This search concerns H4SeCN2 (P2_12_12) and its density. The target is 2.19 g/cm³, with a tolerance of 0.02 g/cm³. The setting to vary is the pressure, and the runs use r2SCAN+D3(BJ) in the unnamed code. The only settings that can be computed are 0, 1, 2 and 3 GPa.

A first calculation at 3 GPa yields 2.58 g/cm³. The last value was too high. It is known that pressure raises the density. We therefore try 1 GPa. With this setting the result is 2.37 g/cm³. By a linear estimate, the target lies at about -0.7 GPa. We take the nearest available setting, 0 GPa. The result is 2.19 g/cm³. The result falls inside the tolerance. The search is complete.